The density of states near the Fermi level of ZrTi5 (P-6m2) depends on the pressure. We look for the pressure that gives 0.941 states/eV per atom, within 0.005 states/eV per atom. For this we run WC calculations in Quantum ESPRESSO. Settings in between cannot be run. The allowed settings are 0, 5, 10 and 20 GPa.

We begin with 0 GPa. This gives 1.011 states/eV per atom.

The first run was made at an extreme setting. Its result was too high. That leaves only the settings on one side. The next choice is 10 GPa, which gives 0.944 states/eV per atom. This value is close enough to the target. No further runs are needed.